This section looks for the strain along [110] under uniaxial stress that gives ScAlN2 (P4/mmm) a mean nearest-neighbour distance of 2.122 Å, within 0.002 Å. All runs use PBEsol in VASP. Calculations are available only at -1.5, -1, -0.5 and 0 %.

The first run is at 0 %. It gives 2.147 Å. A result that is too high calls for a change of setting. The change is chosen because stretching a crystal usually moves its atoms apart. -1 % is taken next. It yields 2.126 Å. The last step went the right way but not far enough. The next run is at -1.5 %, further on. It gives 2.115 Å. The search ends without a match. The results for the adjacent settings -1.5 % and -1 % bracket the target of 2.122 Å. Both miss the tolerance. The nearer result is 2.126 Å, from -1 %. A straight line between them crosses the target at about -1.18 %.